Using VASP 6.6.1 with PBEsol, the density was computed candidate by candidate to find which of 14 crystals that contain copper comes to 6.2 g/cm³ within 0.2 g/cm³.

For each candidate, the known mean atomic mass is given in the following table.

```
candidate	mean atomic mass (u)
Al2Cu (P-1)	39.2
CuSn3 (I4/mmm)	104.9
Al3Cu2 (Cm)	41.6
AlCu (P4mm)	45.3
Al2Cu (I4/mmm)	39.2
CuCl (R3m)	49.5
K4Mg3CuF12 (P4/mmm)	26.0
GdCu3 (Cu3Au type)	87.0
SrCuSi (P6_3/mmc)	59.8
Cu3N (ReO3 type)	51.2
CuF2 (P2_1/c)	33.8
CuI (zinc blende)	95.2
CuI (rock salt)	95.2
LiCu2Cl3 (Cmmm)	40.1
```

Earlier results for crystals that contain copper show that those with a higher mean atomic mass mostly have a higher density. This trend guided the choice of candidates.

First in line is CuSn3, yielding 7.7 g/cm³. The value lies above the target. The search therefore moves to CuI (zinc blende), whose mean atomic mass of 95.2 u is lower, and obtains 6.0 g/cm³. The search thus ends with this crystal, which meets the target within the tolerance.